Question: which of 14 crystals of space group P6_3mc has a density of 4.176 g/cm³, within 0.100 g/cm³? The density is calculated with SevenNet-l3i5+D3(BJ) in SevenNet, one candidate at a time. The mean atomic mass of each candidate is already known:

```
candidate  mean atomic mass (u)
TiSiO4                     23.3
TiSiC2                     25.0
Ga2SeS                     62.6
MoSeS                      69.0
Ga2InAs3                   79.8
Ga2InP3                    57.9
ZnS                        48.7
Ga2InN3                    49.4
MoTeS                      85.2
ZnSe                       72.2
BiTeCl                    124.0
Ga2InSb3                  103.3
ZnHgSe2                   106.0
HfSiC2                     57.6
```

Since earlier results for crystals of space group P6_3mc mostly pair a higher mean atomic mass with a higher density, the search is guided by the mean atomic mass.

For Ga2SeS, the first candidate, the density is 4.504 g/cm³. Since the value is too high, the next candidate has a lower mean atomic mass: HfSiC2, with 57.6 u. Result: 7.216 g/cm³. Here the rule of thumb fails: HfSiC2 moved the result away from the target. Mean atomic mass is not the whole story. The search goes on. To lower the result, the next crystal has a lower mean atomic mass: TiSiO4, 23.3 u, giving 1.859 g/cm³. Drawing a straight line through the last two results gives a mean atomic mass of about 38.1 u. The closest remaining crystal is ZnS, at 48.7 u, with 4.147 g/cm³. With this result the target 4.176 g/cm³ is met, and this crystal is the answer.